For GaInSbP (R3m), we look for the strain along [11-20] under uniaxial stress that gives a Fermi velocity of 3.678 ×10⁵ m/s within 0.010 ×10⁵ m/s, using PBE calculations in CP2K. Runs are possible only at -1.5, 0, +1.5 and +3 %, and the search therefore stays within this set.

At 0 %, the first calculation yields 3.610 ×10⁵ m/s. We are below the target and do not yet know the direction, so we probe +1.5 %. The result is 3.488 ×10⁵ m/s. Drawing a straight line through the last two results, we expect the target at about −0.8 %. The run at −1.5 %, the nearest setting, yields 3.676 ×10⁵ m/s. The value falls within the tolerance. We stop the search.

The table below lists all runs described above, in the order in which we make them.

| strain (%) | mean Fermi velocity (×10⁵ m/s) |
|---|---|
| 0 | 3.610 |
| 1.5 | 3.488 |
| −1.5 | 3.676 |